## Finding the biaxial strain in the (11-20) plane that gives GdYTe2 (P-6m2) a chosen mean nearest-neighbour distance

At which biaxial strain in the (11-20) plane does the mean nearest-neighbour distance of GdYTe2 (P-6m2) reach 3.114 Å, within 0.002 Å? This section answers the question with SevenNet-l3i5 calculations in SevenNet. Keep in mind that the settings are fixed in advance. Only -1.2, 0, +1.2 and +2.4 % can be used.

As a starting point, we take 0 %. The result is 3.129 Å.

To correct a value that is too high, we use the fact that stretching a crystal usually moves its atoms apart. This leads to -1.2 %, and the run gives 3.114 Å. This meets the tolerance, and the search finishes.